The task here is to find, among 10 crystals of three elements, a crystal whose minimum direct gap is 4.03 eV within 0.10 eV. Each candidate is calculated in turn with r2SCAN+SOC in the unnamed code. As a starting point, earlier calculations supply the volume per atom of each candidate, summarised below.

| candidate | structure | volume per atom (Å³) |
|---|---|---|
| Si2SnO6 | C222 | 16.115 |
| MoPbO4 | I4_1/a | 14.933 |
| K4CdP2 | R-3m | 36.076 |
| ZnCd2Se3 | P3m1 | 26.728 |
| ScNbO4 | P2/c | 11.636 |
| Ca3SiSe | P3m1 | 28.691 |
| Ca3SiTe | P-6m2 | 30.275 |
| MgCdSe2 | P-3m1 | 21.944 |
| YTaO4 | P-4m2 | 11.387 |
| ScBN2 | R3m | 9.999 |

Among crystals of three elements, a larger volume per atom mostly goes with a smaller minimum direct gap, as earlier results show. This tells us which candidates to try first.

For K4CdP2, the first candidate, the calculation yields 1.24 eV. To raise the value, the next candidate is Si2SnO6, with a smaller volume per atom, namely 16.115 Å³. Its result is 4.01 eV. The result agrees with the target within the tolerance, so the search ends with this crystal.